A screen of crystals that contain potassium by volume per atom

We look for a crystal with a volume per atom of 17.568 Å³, allowing 0.900 Å³, among 11 crystals that contain potassium. One candidate at a time is calculated with PET-MAD-S 1.6 in UPET 0.3.1. Each candidate's mean atomic mass is known from the start and appears in the following table.

```json
[
  {"candidate": "KHF2", "structure": "R-3m", "mean atomic mass (u)": 20},
  {"candidate": "K2Mg2SbP", "structure": "P4mm", "mean atomic mass (u)": 47},
  {"candidate": "K6CdTe4", "structure": "P6_3mc", "mean atomic mass (u)": 78},
  {"candidate": "K2CuAs", "structure": "Cmcm", "mean atomic mass (u)": 54},
  {"candidate": "K2ZrWO6", "structure": "P4/mmm", "mean atomic mass (u)": 45},
  {"candidate": "K3NaF4", "structure": "Pm-3m", "mean atomic mass (u)": 27},
  {"candidate": "K6HgTe4", "structure": "P6_3mc", "mean atomic mass (u)": 86},
  {"candidate": "RbK2Au3Sb2", "structure": "R3m", "mean atomic mass (u)": 125},
  {"candidate": "KTe2Se6", "structure": "R-3m", "mean atomic mass (u)": 85},
  {"candidate": "K3AuSi3Ge", "structure": "Pmn2_1", "mean atomic mass (u)": 59},
  {"candidate": "KBa6Sc", "structure": "P-6m2", "mean atomic mass (u)": 114}
]
```

To choose among the candidates, we use what earlier results for crystals that contain potassium show: a higher mean atomic mass mostly comes with a larger volume per atom.

First calculated is K6HgTe4, and the result is 40.153 Å³.

The value is too high. A lower mean atomic mass should help, so KHF2 (20 u) is next. Its result is 16.947 Å³.

With this result the search is complete, and this is the crystal that was looked for.